The aim is to find the pressure at which H3C8N2O2 (P2_1) has a density of 1.984 g/cm³ to within 0.020 g/cm³, using r2SCAN+D3(BJ) in the unnamed plane-wave code. The settings open to us are limited to 0, 1.5, 3, 4.5 and 6 GPa.

The first run, at 0 GPa, gives 1.671 g/cm³. Because pressure raises the density, a result that is too low calls for a move towards 1.5 GPa. That run gives 1.807 g/cm³. The last two points, joined by a straight line, meet the target at about 3.5 GPa. We used 3 GPa, the nearest setting, which gives 1.898 g/cm³. From the last two runs, a linear estimate gives roughly 4.4 GPa. The run at 4.5 GPa, the closest available, yields 1.971 g/cm³. Close enough to 1.984 g/cm³, so the search is complete.